The target is a Debye temperature of 547.2 K, within 20.0 K, and the candidates are 16 crystals that contain magnesium. Calculations with MACE-MPA-0 in MACE are run for one candidate after another.

Each candidate's mean atomic mass is already known. The table below lists these values.

| candidate | structure | mean atomic mass (u) |
|---|---|---|
| Mg4ZnO5 | Immm | 24.26 |
| Mg3Zn3TeSe3S2 | Pm | 58.14 |
| MgHgTeSe | R3m | 107.87 |
| MgZr2ZnO6 | R3 | 36.81 |
| Mg2SiSnN4 | Ama2 | 31.43 |
| Mg3CdO4 | Cm | 31.17 |
| YMgNO | P4/mmm | 35.80 |
| MgZnSiS4 | Imma | 35.14 |
| MgZnCd2Te2Se2 | P1 | 90.96 |
| MgAg | R-3m | 66.09 |
| SrMgTe2 | R-3m | 91.78 |
| MgZnCd2O4 | Cmc2_1 | 47.31 |
| MgZn2CdTe4 | P-4m2 | 97.23 |
| MgZnGa4O8 | F-43m | 35.47 |
| Mg3InB | Pm-3m | 39.71 |
| Mg4HgSe2S3 | R3m | 55.19 |

The choice of candidates is guided by earlier results for crystals that contain magnesium: there, a higher mean atomic mass mostly comes with a lower Debye temperature. The first crystal to be calculated is Mg4ZnO5, and the result is 758.8 K. Since the value is too high, a candidate with a higher mean atomic mass is chosen next. This is Mg4HgSe2S3, whose mean atomic mass is 55.19 u, and its result is 236.1 K. By a straight line through the two latest results, the target lies near a mean atomic mass of 36.78 u. So next is MgZr2ZnO6, at 36.81 u: 525.7 K. From the last two points, a straight line predicts a mean atomic mass of roughly 35.45 u. The nearest remaining crystal is MgZnGa4O8, with 35.47 u. It yields 548.1 K. That meets the target of 547.2 K within the tolerance, and the search stops after four runs.